### Searching crystals that contain silicon for a target bulk modulus

We calculate the bulk modulus of 9 crystals that contain silicon one by one with GFN1-xTB in tblite 0.8.0 until one reaches 201.84 GPa within 5.00 GPa. Earlier calculations give the volume per atom of each candidate, as the following table lists.

```json
[
  {"candidate": "Si8GeSn6C", "structure": "Amm2", "volume per atom (Å³)": 23.30},
  {"candidate": "Si4SnC3", "structure": "P3m1", "volume per atom (Å³)": 13.86},
  {"candidate": "SiSn", "structure": "Pmma", "volume per atom (Å³)": 26.89},
  {"candidate": "Si11Sn", "structure": "Cm", "volume per atom (Å³)": 22.64},
  {"candidate": "HfSi5N8", "structure": "R-3m", "volume per atom (Å³)": 9.41},
  {"candidate": "Si5Sn3", "structure": "R3m", "volume per atom (Å³)": 25.77},
  {"candidate": "Si5Sn3", "structure": "Pm", "volume per atom (Å³)": 25.47},
  {"candidate": "SiGe9", "structure": "Imm2", "volume per atom (Å³)": 24.12},
  {"candidate": "Co3PtSi4", "structure": "Pm", "volume per atom (Å³)": 13.34}
]
```

Earlier results for crystals that contain silicon show that those with a larger volume per atom mostly have a lower bulk modulus. This guides the choice of candidates. We calculate Si8GeSn6C first and obtain 79.47 GPa. To bring the result up, we take a crystal with a smaller volume per atom, namely HfSi5N8 at 9.41 Å³. Its result is 223.28 GPa. Drawing a straight line through the two latest results, we expect the target at a volume per atom of about 11.48 Å³. We take Co3PtSi4, at 13.34 Å³ the closest left, and obtain 165.77 GPa. None of the untried candidates has a volume per atom between 9.41 Å³ and 13.34 Å³, the range in which the results so far and the search rule place the wanted crystal. The search therefore ends after three runs without finding it. The closest value belongs to HfSi5N8, at 223.28 GPa.